We search 11 crystals that contain cadmium for a minimum direct gap of 2.91 eV, within 0.09 eV. Each candidate needs its own calculation. These use PBEsol in VASP 6.6.1. The following table gives the known mean atomic mass of every candidate.

| candidate | mean atomic mass (u) |
|---|---|
| Cd2PbSe3 (P3m1) | 111.5 |
| Cd2SnO4 (spinel) | 58.2 |
| Al2CdS4 (I-4) | 42.1 |
| AlCd2CuTe4 (I-42m) | 103.2 |
| Cd2PbS3 (I-4m2) | 88.0 |
| CdZnS2 (P-6m2) | 60.5 |
| Cs4CdPb3Br12 (Im-3m) | 111.2 |
| Mg2ZnCdS4 (Cm) | 44.3 |
| Mg5CdO6 (P4/mmm) | 27.5 |
| Mg3CdO4 (Pm-3m) | 31.2 |
| Ti2ZnCdO6 (R3) | 37.0 |

Earlier data on crystals that contain cadmium help here. In these, the minimum direct gap is mostly smaller where the mean atomic mass is higher. This tells us which candidate to try.

We begin with Cd2SnO4, which gives 0.15 eV. Too low. We move to a lower mean atomic mass and choose Mg5CdO6 (27.5 u). The result is 2.89 eV. This crystal meets the tolerance. The search ends after two runs.